This section describes a search among 12 crystals of space group F-43m for a Young's modulus of 36.90 GPa, within a tolerance of 9.00 GPa. Each candidate was calculated in turn with MACE-MPA-0+D3(BJ) as implemented in MACE 0.3.16.

The following table lists the volume per atom of each candidate, taken from earlier calculations.

```
candidate,volume per atom (Å³)
ZnWO4,26.98
SrMgFeH6,8.92
CaSO4,25.43
BaSrZrTiO6,13.59
AlInBi2,34.70
BaSrZrPdO6,13.68
CaY4CdSe8,29.39
CsRbMnF6,19.00
MgIn4CdO8,13.57
MgSc4ZnO8,12.00
Zn4SiSnO8,10.92
BaTaSbO6,14.25
```

Among crystals of space group F-43m, a larger volume per atom mostly goes with a lower Young's modulus, according to earlier results. This guides which candidate to try next. We started with SrMgFeH6, which gives 73.95 GPa. Too high a value calls for a larger volume per atom. The next candidate is MgSc4ZnO8, at 12.00 Å³, and it gives 188.20 GPa. The result for MgSc4ZnO8 moved away from the target, against the rule of thumb, so the volume per atom is not all that matters here. The search continues nonetheless. Since the result is too high, we moved to a larger volume per atom and calculated CaSO4 (25.43 Å³), obtaining 12.83 GPa. The result falls short of the target, which points to a crystal with a smaller volume per atom. For CsRbMnF6, with 19.00 Å³, the value is 35.51 GPa. This crystal satisfies the target of 36.90 GPa, which ends the search.